Calculations with PBE, performed in Quantum ESPRESSO 7.5, are used to determine the share of Nb replaced by V at which the formation energy of TaNbN2 (P31m) equals -1.139 eV/atom to within 0.008 eV/atom. Calculations are available only at the following settings: 0, 33.3, 66.7 and 100 %.

The first run, at 66.7 %, gives -1.113 eV/atom.

The value is too high. Since one run alone does not indicate the direction, a further calculation is performed at 33.3 %. It yields -1.155 eV/atom.

The search ends without a setting that satisfies the tolerance. Between the neighbouring settings 33.3 % and 66.7 % the result passes the target of -1.139 eV/atom, but neither is close enough. The best available is 33.3 %, at -1.155 eV/atom. Linear interpolation places the target at about 46 %.